### Setting the minimum optical phonon frequency of AlInPt (half-Heusler) through the biaxial strain in the (001) plane

The task is to find the biaxial strain in the (001) plane at which AlInPt (half-Heusler) has a minimum optical phonon frequency of 147.4 cm⁻¹, within 0.8 cm⁻¹. I use PBEsol calculations in GPAW 26.7.0 for it. Keep in mind that the setup allows 0, +1.2, +2.4 and +3.6 % and nothing else.

The first result, at 0 %, is 164.2 cm⁻¹. The first run was made at an extreme of the available settings, and the value obtained was too high. Only the settings on one side therefore remain, and +1.2 % is taken next. It gives 159.2 cm⁻¹. Going by a straight line through the last two points, the target lies at about +4.0 %. So I take +3.6 %, the nearest setting, which gives 147.4 cm⁻¹. That result is close enough to 147.4 cm⁻¹, and the search ends after three runs.

For reference, this table collects every run from the text above, in the order in which I ran them.

\begin{tabular}{lr}
\hline
strain (\%) & min. optical phonon at Γ (cm⁻¹) \\
\hline
0 & 164.2 \\
1.2 & 159.2 \\
3.6 & 147.4 \\
\hline
\end{tabular}